For MnPtSn (half-Heusler), we look for the pressure at which the density of states near the Fermi level equals 0.529 states/eV per atom to within 0.004 states/eV per atom. Each run uses PBEsol in the unnamed code. Calculations can be done at 0, 3, 6 and 12 GPa only, which sets the resolution of the answer.

A first run at 0 GPa yields 0.616 states/eV per atom. Run one was made at the edge of the available settings. Its value was too high, which leaves settings on one side only. Setting 3 GPa comes next and gives 0.594 states/eV per atom.

A straight line through the last two runs reaches the target at about 11.9 GPa. The nearest available setting is 12 GPa, which gives 0.527 states/eV per atom. With this, the target is met and the search is complete.